This section determines which biaxial strain in the (0001) plane brings the maximum atomic spin moment of FeNi3 (R-3m) to 2.470 μB within 0.010 μB, using PW91 in SIESTA. Structural relaxation preceded these calculations and was performed with PBEsol. Calculations are available only at -1.5, 0, +1.5 and +3 %.

At 0 %, the starting point, the value is 2.561 μB. A value above the target after one run leaves the direction open, so the next run is placed at +3 %. The result is 2.671 μB. A straight line through the previous two results crosses the target at about -2.5 %. Taking the nearest available setting, -1.5 %, yields 2.467 μB. With this result inside the tolerance, the search is complete.

All runs described in this section are collected in the following table, in the order in which they were performed.

```
strain (%)  max. spin moment of an atom (μB)
0                                      2.561
3                                      2.671
-1.5                                   2.467
```